I had 12 crystals that contain selenium and wanted one with a density of 3.82 g/cm³, give or take 0.10 g/cm³. Using rev-vdW-DF2 in Quantum ESPRESSO 7.5, I calculated the density for one candidate after another.

The table gives the mean atomic mass of each candidate, which I knew beforehand:

| candidate | structure | mean atomic mass (u) |
|---|---|---|
| WMo3Te6Se2 | P3m1 | 116 |
| HfSnSe2S2 | P3m1 | 87 |
| WSeS | P-6m2 | 98 |
| Mo4Te5Se3 | Cm | 105 |
| PtSeS | C2/m | 102 |
| MgGe2SnSe5 | P3m1 | 76 |
| W4Te5Se3 | P3m1 | 134 |
| W2Mo2SeS7 | P3m1 | 72 |
| Ga2TeSe | P-6m2 | 87 |
| ZnGeSeS | P-6m2 | 62 |
| As2Te2Se | R-3m | 97 |
| TiWSe4 | P-6m2 | 91 |

Among crystals that contain selenium, earlier results suggest that a higher mean atomic mass mostly goes with a higher density. That gave me a way to choose.

1. I began with Ga2TeSe and got 5.15 g/cm³.
2. Since the value is too high, I chose W2Mo2SeS7, with a mean atomic mass of 72 u, which is lower. The result is 6.54 g/cm³.
3. Against the rule of thumb, the result for W2Mo2SeS7 drifted away from the target. The mean atomic mass alone does not decide, and I went on. Since the value is too high, I chose ZnGeSeS, with a mean atomic mass of 62 u, which is lower. The result is 3.89 g/cm³.

That value is what I was looking for, so the search ends with this crystal.